Here we have 13 crystals that contain beryllium, and we want the one whose band gap is 6.868 eV, within 0.300 eV. We'll compute band gap candidate by candidate with LDA in GPAW. We already have the mean atomic mass for every candidate, listed below.

```json
[
  {"candidate": "BeSe (zinc blende)", "mean atomic mass (u)": 44},
  {"candidate": "Be3Te2S (Cc)", "mean atomic mass (u)": 52},
  {"candidate": "CaBe2As2 (P-3m1)", "mean atomic mass (u)": 42},
  {"candidate": "BeF2 (P6_222)", "mean atomic mass (u)": 16},
  {"candidate": "BeGeP2 (R3m)", "mean atomic mass (u)": 36},
  {"candidate": "BeSnP2 (I-42d)", "mean atomic mass (u)": 47},
  {"candidate": "BeTe (zinc blende)", "mean atomic mass (u)": 68},
  {"candidate": "BeO (zinc blende)", "mean atomic mass (u)": 13},
  {"candidate": "MgBe3Ge4P8 (C2)", "mean atomic mass (u)": 37},
  {"candidate": "BeSO4 (I-4)", "mean atomic mass (u)": 18},
  {"candidate": "BeGeP2 (I-42d)", "mean atomic mass (u)": 36},
  {"candidate": "BeSnAs2 (R3m)", "mean atomic mass (u)": 69},
  {"candidate": "BeS (zinc blende)", "mean atomic mass (u)": 21}
]
```

In crystals that contain beryllium, the trend from earlier results is that the band gap is mostly smaller where the mean atomic mass is higher. We'll let that guide the choice. We begin with BeGeP2 (R3m) and get a band gap of 0.000 eV. Since the result is below the target, we pick BeO with its lower mean atomic mass of 13 u. That gives 6.710 eV. That's within the tolerance of the target, so we have found our crystal.